Setting the change in volume per atom of RbHf2GaO6 (P4/mmm) by varying the pressure

The target is a change in volume per atom of −1.6 % for RbHf2GaO6 (P4/mmm), with a tolerance of 0.2 %. The setting to be varied is the pressure. All runs use r2SCAN in VASP 6.6.1. The choice of setting is limited. A run can be made at 2.5, 5, 7.5 and 10 GPa only.

We begin at 10 GPa. The result is −5.4 %. The value from the first run is too low. That run used the outermost setting, so nothing lies further in that direction. We therefore turn to 7.5 GPa, and obtain −4.2 %.

The last two runs define a straight line. It meets the target at roughly 2.1 GPa. The closest setting available is 2.5 GPa, with a result of −1.5 %. That value falls within the tolerance, and the search stops here.